Which of 11 crystals of space group C2/m that contain oxygen had a density of 4.90 g/cm³, within 0.10 g/cm³? We calculated one candidate after another with PBE in Quantum ESPRESSO.

Below is the mean atomic mass of each candidate, which was known before the search.

| candidate | mean atomic mass (u) |
|---|---|
| HfIrRu2O8 | 58.4 |
| In2Ag3BiO6 | 71.5 |
| Y4PClO4 | 48.6 |
| MgMoPb2O6 | 63.1 |
| HfTiZn2O6 | 45.3 |
| In2Ge2O7 | 44.3 |
| LuScO3 | 53.6 |
| Sr4NbAsO8 | 46.2 |
| TiO | 31.9 |
| NaSc2CuO4 | 30.1 |
| SnO | 67.4 |

We relied on a trend seen earlier for crystals of space group C2/m that contain oxygen, where those with a higher mean atomic mass mostly also had a higher density.

First, In2Ge2O7 was calculated and gave 5.48 g/cm³.

To bring the value down, we picked TiO, with a lower mean atomic mass of 31.9 u, and obtained 4.89 g/cm³.

This was the crystal being looked for, and the search ended there.